The task: find the biaxial strain in the (001) plane at which CdF2 (fluorite) has a band gap of 3.666 eV, give or take 0.009 eV. Calculations with r2SCAN, run in VASP 6.6.1, will answer it. Before you choose, check which settings are available. The calculations exist only for 0, +0.8, +1.6 and +2.4 %.

Starting at 0 %, the result is 3.719 eV. Because we started at an extreme setting and the result was too high, there is only one direction left to go. Next comes +1.6 %, which gives 3.615 eV. Using a straight line through the two latest results, the estimate is about +0.82 %. The closest setting we can use is +0.8 %, and it yields 3.672 eV. We are now within the tolerance, which ends the search after three runs.